The question here is which share of Ru replaced by Pt brings the lattice parameter a of AlRu (CsCl type) to 3.0038 Å, with a tolerance of 0.0040 Å. The runs were done with PET-OMat-S in UPET. Only the settings 0, 37.5, 62.5, 87.5 and 100 % are available for runs.

We start at 37.5 % and obtain 3.0178 Å. The value is above the target. Since one run gives no direction, we try 62.5 % next, which gives 3.0447 Å. Wrong direction, so we switch to the other side and run at 0 %, obtaining 3.0051 Å. The run at 0 % gives 3.0051 Å, which meets the target of 3.0038 Å. This took three runs.

The table below lists every run described above, in the order in which it was made.

```
share replaced (%),a (Å)
37.5,3.0178
62.5,3.0447
0,3.0051
```